Finding the biaxial strain in the (110) plane that gives BaZrO3 (cubic perovskite) a desired mean nearest-neighbour distance

For BaZrO3 (cubic perovskite), the biaxial strain in the (110) plane is sought at which its mean nearest-neighbour distance comes to 2.2602 Å, within 0.0010 Å, by means of rigid-ion Morse calculations performed with LAMMPS. Calculations are available only at -1.6, -0.8, 0, +0.8 and +1.6 %, so the answer can be given only in terms of these settings.

The first run, at +0.8 %, gives 2.2733 Å. It is established that stretching a crystal usually moves its atoms apart. As the value found up to this point is too high, the search continued at -0.8 %, where the calculation gave 2.2597 Å. With this value inside the tolerance, the search is complete, having taken two runs in total.